The strain along [0001] under uniaxial stress that gives YbPt5 (P6/mmm) a chosen density

Runs with MACE-MPA-0 in MACE search for the strain along [0001] under uniaxial stress that brings the density of YbPt5 (P6/mmm) to 17.145 g/cm³, within 0.006 g/cm³. The available settings are 0, +0.8, +1.6 and +2.4 %, and nothing in between can be run.

A first calculation at 0 % returns 17.219 g/cm³.

The value so far is too high. Since stretching a crystal usually lowers its density, the next setting is +1.6 %. It gives 17.141 g/cm³.

This lies within the tolerance. Done in two runs.

Exactly 17.145 g/cm³ lies at about +1.518 %, interpolating between runs.